The aim here is to find the biaxial strain in the (001) plane at which the mean nearest-neighbour distance of CaTiO3 (I4/mcm) reaches 2.0479 Å, to within 0.0006 Å. This was done with calculations using rigid-ion Morse in LAMMPS. The calculations were limited to the settings -2, -1, 0, +1 and +2 %. Any answer therefore refers to one of these values rather than to a point in between.

A first run was made at 0 %, and the result is 2.0460 Å. It is known that stretching a crystal usually moves its atoms apart. As the result up to this point was too low, this pointed towards +2 %, which gave 2.0495 Å. A linear estimate based on the last two runs gives about +1.1 %. The nearest available setting is +1 %, and there the result is 2.0475 Å. As this falls within the tolerance, no further runs were needed.